At which biaxial strain in the (001) plane does the basal-plane product of resistivity and mean free path of OsO2 (rutile) reach 13.09 ×10⁻¹⁶ Ω m²? A deviation of 0.10 ×10⁻¹⁶ Ω m² is allowed. The runs use PBEsol in VASP 6.6.1. The settings at which a calculation may be performed are restricted to 0, +1, +2 and +3 %.

The first run is at 0 %. It gives 15.28 ×10⁻¹⁶ Ω m². The first run used a setting at one end of the range. Its result was too high. Only settings on one side remain. The next run uses +2 %. It gives 13.43 ×10⁻¹⁶ Ω m². Progress, but not enough. The next run goes further, to +3 %. The result is 12.90 ×10⁻¹⁶ Ω m². The available settings cannot reach 13.09 ×10⁻¹⁶ Ω m². The target lies between the results of the neighbours +2 % and +3 %. Each result is outside the tolerance. The nearer one belongs to +3 %: 12.90 ×10⁻¹⁶ Ω m². On a straight line, the target would be reached at about +2.6 %.